# In search of the right strain along [100] under uniaxial stress: the volume per atom of Zr3HfN4 (C2/m)

At which strain along [100] under uniaxial stress does the volume per atom of Zr3HfN4 (C2/m) reach 11.934 Å³, within 0.008 Å³? Calculations with PET-MAD-S 1.6 in UPET are used to answer this question. Calculations are available only at the following settings: -3, -2, -1 and 0 %.

An initial run is made at −3 %, and it gives 11.883 Å³. It is well established that stretching a crystal usually gives it more volume. As the current result was too low, the setting −1 % was the sensible next choice, and it returned 11.984 Å³. A linear estimate from the two most recent results points to roughly −2.0 %. The closest setting that can be used is −2 %, and it yields 11.934 Å³. That is close enough to the target of 11.934 Å³, so the search stops after three runs.

For reference, all of the runs discussed so far are collected in the following table, in the sequence in which they were made.

```
strain (%),volume per atom (Å³)
-3,11.883
-1,11.984
-2,11.934
```